We sought the pressure at which the lattice parameter a of BaMg2Sb2 (P-3m1) reaches 4.8224 Å, within 0.0080 Å, using PET-OMat-S calculations in UPET 0.3.1. Runs can be carried out only at 0, 1.5, 3 and 4.5 GPa, with no intermediate settings.

At 1.5 GPa, the initial run returns 4.7668 Å. So far the value is too low. It is known that pressure usually shortens the lattice parameters, and the search therefore continues with 0 GPa, for which we obtain 4.8252 Å. With this result inside the tolerance, the search stops, having taken two runs in total.